### HgAl2Se4 (I-4): finding the biaxial strain in the (110) plane that gives a chosen strain normal to the plane

The question is which biaxial strain in the (110) plane gives HgAl2Se4 (I-4) a strain normal to the plane of 2.26 %, to within 0.20 %. I answered it with PBEsol calculations in VASP 6.6.1. Runs are only available at -3, -1.5, +1.5 and +3 %.

I started at +1.5 % and got -0.95 %. So far the result is too low. Because a crystal that is stretched in a plane usually gets thinner across it, the setting moves to -3 %, which gives 2.33 %. That is close enough, so the search stops after two runs.